Our aim is to find the share of Mo replaced by Nb at which MoS2 (P6_3/mmc) has a volume per atom of 18.907 Å³, within 0.090 Å³. To this end we carry out a series of r2SCAN+rVV10 calculations in the unnamed code. The calculations, however, can be carried out only at 0, 25, 50, 75 and 100 %, so any answer has to come from among these settings.

We begin at 100 %, where the calculation yields 19.791 Å³. The first run was made at one end of the range of settings, and its value came out too high. Only settings on one side of it are left to try, so we turn next to 75 %, which gives 19.335 Å³. Fitting a straight line to the last two points, we expect the target at about 52 %, so the next run is at 50 %, the nearest available setting. It yields 18.850 Å³. The result therefore lies close enough to the target of 18.907 Å³, and we stop after three runs.